Here we search for the pressure at which the lattice parameter a of Al2SbP (R3m) equals 4.0057 Å to within 0.0070 Å, using r2SCAN in the unnamed plane-wave code. The settings we can compute are limited to 0, 2, 4, 6 and 8 GPa.

To begin with, we calculate at 0 GPa and get 4.1133 Å.

So far the result is too high. We know that pressure usually shortens the lattice parameters, and that points the search toward 4 GPa. The run with 4 GPa gave 4.0395 Å.

A straight line through the last two runs reaches the target at about 5.8 GPa. The nearest available setting is 6 GPa, which gives 4.0077 Å.

That is inside the tolerance for a target of 4.0057 Å, so we stop after three runs.